**Matching a target minimum direct gap within crystals that contain gallium**

The aim is to identify, among 12 crystals that contain gallium, a crystal with a minimum direct gap of 0.697 eV within 0.060 eV, calculating the minimum direct gap of one candidate after another with HSE06 in VASP 6.6.1. Atomic positions and cells were taken from a prior relaxation with PBE+D3(BJ).

The candidates are listed below together with their known mean atomic mass.

```
candidate    structure  mean atomic mass (u)
Ga2Tl2TeSe3       P3m1                114.09
Ga8Te2Se5S          Pm                 77.49
GaCuCl4           Cmmm                 45.84
GaIn3Se4            Pm                 91.26
GaSe            P6_3mc                 74.35
Ga3P3H2            R3m                 38.01
GaInTe2          P-6m2                109.94
GaInS2           P-3m1                 62.17
GaInS2           P-6m2                 62.17
Ga3InS4           P3m1                 56.53
GaInSe2          P-6m2                 85.62
GaInSe2           P3m1                 85.62
```

Within crystals that contain gallium, previous results suggest that a higher mean atomic mass usually comes with a smaller minimum direct gap, so the mean atomic mass serves as a guide. The calculation for GaInS2 (P-3m1), the first candidate, yields a minimum direct gap of 1.935 eV. Since the result lies above the target, the next candidate should have a higher mean atomic mass. The crystal GaInTe2, with 109.94 u, gives 0.950 eV. That is too high, so a crystal with a higher mean atomic mass is chosen next: Ga2Tl2TeSe3, whose mean atomic mass is 114.09 u. It gives 0.182 eV. The search ends here without a match. Taken together, the results so far and the rule that guided the search place the mean atomic mass of the wanted crystal between 109.94 u and 114.09 u, yet none of the untried candidates falls in that range. The closest value found was that of GaInTe2, at 0.950 eV.